At what biaxial strain in the (0001) plane does the strain normal to the plane of SiO2 (P3_121) reach 0.180 %, within 0.040 %? Calculations with PBE in VASP 6.6.1 answer this. Only -2, -1, +1 and +2 % can be used as settings.

The search starts at +2 %. The result there is -0.418 %. A value that is too low calls for a change of setting. It is known that a crystal that is stretched in a plane usually gets thinner across it. This points to -1 %. With -1 %, the value is 0.178 %. That is within the allowed distance from 0.180 %. The search is complete.